## MnFeNi (P3m1): setting the volume per atom by strain along [0001] under uniaxial stress

The task: find the strain along [0001] under uniaxial stress at which the volume per atom of MnFeNi (P3m1) comes to 10.490 Å³, within 0.007 Å³. The runs use optB88-vdW in VASP 6.6.1. Each run must use one of the listed settings. These are -2.25, -1.5, -0.75 and 0 %.

The search begins at 0 %, with a result of 10.540 Å³. Here the result is too high. It is known that stretching a crystal usually gives it more volume. Following this, we try -0.75 %. It yields 10.492 Å³. This is within the tolerance. The search ends.